## Matching a wanted static permittivity among crystals that contain titanium

Goal: find which of 10 crystals that contain titanium has a static permittivity of 48.36, within 4.00. Candidates are calculated one at a time with PBEsol in the unnamed plane-wave code.

Earlier calculations give the following minimum direct gap for the candidates:

```
candidate	structure	minimum direct gap (eV)
Ba3TiSn2O9	P-3m1	2.956
Ti2SiGeO8	I-4m2	2.831
ZrTi2Pb3O9	Pmm2	2.294
PbTiO3	R3m	2.279
TiO2	I4_1/amd	2.442
K2TiF6	P-3m1	5.022
SrTiO3	R-3	3.733
BaTiF6	R-3m	4.676
ThTi2O6	C2/m	3.270
TiSnO3	P2_1/m	2.112
```

The choice is guided by earlier results for crystals that contain titanium: there, a larger minimum direct gap mostly means a lower static permittivity.

We start with Ti2SiGeO8. Its static permittivity comes out as 30.16. The result is below the target, so the next candidate has a smaller minimum direct gap. TiO2, at 2.442 eV, gives 50.57. This crystal is therefore the one looked for. Search complete after two runs.